The task is to find the biaxial strain in the (111) plane at which the density of TaC (rock salt) reaches 14.166 g/cm³, within 0.030 g/cm³. We answer this with rVV10 calculations in VASP 6.6.1. Calculations are available only at the following settings: -3.6, -2.4, -1.2 and 0 %.

Our first setting is 0 %. The result is 13.965 g/cm³.

The current value is too low. Since stretching a crystal usually lowers its density, the next setting has to lie on the side that corrects this, which is −2.4 %. It gives 14.407 g/cm³.

A linear estimate based on the last two runs points to about −1.1 %. At −1.2 %, the closest setting available, we obtain 14.184 g/cm³.

With that, the target is reached within the tolerance and the workflow stops.